The task is to find a crystal among 12 crystals that contain zinc whose minimum direct gap is 1.890 eV. A deviation of 0.100 eV is allowed. We calculate one candidate after another with PBE0@PBE in GPAW 26.7.0. Structure relaxation was done separately, with r2SCAN.

The table below lists the candidates with their known mean atomic mass.

```
candidate          structure  mean atomic mass (u)
ZnCd2SeS2               Imm2                    72
KZnF3       cubic perovskite                    32
Zn4Si3GeN8                P1                    33
ZnCdSiGeO6                R3                    37
ZnO                rock salt                    41
MgZn2CdO4               P3m1                    41
ZnCd5S6                   Cm                    68
Zn3CdO4                P-4m2                    47
Zn3HgTe4                P3m1                   113
MgZnCd2Te4                Pm                   103
SrCa3Zn2P4              Amm2                    46
ZnTe             zinc blende                    96
```

Earlier data on crystals that contain zinc help here. In these, the minimum direct gap is mostly smaller where the mean atomic mass is higher. This tells us which candidate to try.

Zn4Si3GeN8 is calculated first. Its minimum direct gap is 5.372 eV.

Too high. We move to a higher mean atomic mass and choose ZnTe (96 u). The result is 2.788 eV.

The result is above the target. The next candidate should have a higher mean atomic mass. We take Zn3HgTe4, whose mean atomic mass is 113 u. It gives 1.839 eV.

This is the crystal we were looking for. The search stops here.